There are 9 oxygen-doped crystals to choose from, and the one wanted has a substitution energy of -2.25 eV, to within 0.08 eV. Its substitution energy is found by calculations with r2SCAN in VASP 6.6.1, done for one candidate after another. The following table shows the distance to the site's neighbours of the candidates, which is known from earlier calculations.

| candidate | crystal structure | defect | mean distance to neighbours (Å) |
|---|---|---|---|
| YN | rock salt | O-doped, cell of 32 atoms | 2.4797 |
| Al2GaF9 | Cmmm | O-doped, cell of 24 atoms | 1.8405 |
| Nb2PC | P6_3/mmc | O-doped, cell of 32 atoms | 2.3229 |
| Al6P5N | P31m | O-doped, cell of 36 atoms | 2.1789 |
| TaN | NiAs type | O-doped, cell of 36 atoms | 2.2527 |
| Al4PN3 | Pm | O-doped, cell of 32 atoms | 1.9794 |
| GaIn3N4 | P3m1 | O-doped, cell of 32 atoms | 2.2037 |
| ZnSnN2 | R3m | O-doped, cell of 28 atoms | 2.1879 |
| TaNb5C6 | R32 | O-doped, cell of 24 atoms | 2.2019 |

Earlier results for oxygen-doped crystals show that those with a larger distance to the site's neighbours mostly have a lower value of the substitution energy. This was used to guide the choice of candidates.

1. For the first candidate, O-doped Al6P5N, the calculated substitution energy is -1.96 eV.
2. The result lies above the target, so O-doped GaIn3N4 is tried next, as its distance to the site's neighbours is larger (2.2037 Å). It gives -2.26 eV.

Since this lies within the tolerance, this crystal is the one being searched for.